## A survey of crystals that contain phosphorus for a chosen maximum zone-centre phonon frequency without LO shift

To find which of 9 crystals that contain phosphorus reaches a maximum zone-centre phonon frequency without LO shift of 482 cm⁻¹ within 20 cm⁻¹, the candidates are calculated one after another with VASP 6.6.1 at the PBEsol level.

The volume per atom of each candidate is known from earlier calculations and is listed in the following table.

| candidate | structure | volume per atom (Å³) |
|---|---|---|
| Ca3PCl3 | Pm-3m | 25.4 |
| In4Sb2AsP | P3m1 | 30.6 |
| Pt2P | antifluorite | 15.4 |
| SiP2 | Pa-3 | 15.4 |
| Lu3InP | Pm-3m | 25.5 |
| NaPTeH2O3 | Cm | 15.0 |
| TaPO4 | Cmmm | 9.5 |
| AlSbP2 | R3m | 25.3 |
| CdSnSbP | R3m | 29.9 |

The choice of candidates was guided by earlier results for crystals that contain phosphorus, in which a larger volume per atom is mostly accompanied by a lower maximum zone-centre phonon frequency without LO shift.

The first candidate is Ca3PCl3, whose maximum zone-centre phonon frequency without LO shift comes out as 276 cm⁻¹.

Because the last value is too low, AlSbP2 is chosen next for its smaller volume per atom of 25.3 Å³, yielding 477 cm⁻¹.

The crystal thus satisfies the requirement, and the search concluded after two runs.